### Identification of a crystal with a specified minimum optical phonon frequency among crystals of the Cu3Au type

From a set of 11 crystals of the Cu3Au type, a crystal with a minimum optical phonon frequency of 134.7 cm⁻¹, allowing a deviation of 5.0 cm⁻¹, is to be found. Each candidate is calculated individually in SIESTA 5.4.2 at the LDA level. For each candidate, the mean nearest-neighbour distance obtained in earlier calculations is shown below.

```
candidate  mean nearest-neighbour distance (Å)
FeNi3                                     2.44
NiCu3                                     2.46
AuPd3                                     2.75
AuPt3                                     2.78
PdPt3                                     2.74
InCd3                                     3.09
Ti3In                                     2.88
Fe3Ge                                     2.51
CrIr3                                     2.65
AgPt3                                     2.77
Al3Au                                     2.81
```

For crystals of the Cu3Au type, it is known from earlier results that a larger mean nearest-neighbour distance is mostly accompanied by a lower minimum optical phonon frequency. This trend is used to select the next candidate.

1. The calculation of FeNi3 is carried out first and gives 209.0 cm⁻¹.
2. A larger mean nearest-neighbour distance is sought in the next candidate because the last result lies above the target. This leads to AuPt3, with 2.78 Å, which gives 118.7 cm⁻¹.
3. A linear estimate from the last two results places the target near a mean nearest-neighbour distance of 2.72 Å. The closest remaining candidate is PdPt3, at 2.74 Å, which yields 132.4 cm⁻¹.

This is within the tolerance around the target of 134.7 cm⁻¹, so this crystal is the one sought. The search is ended after three runs.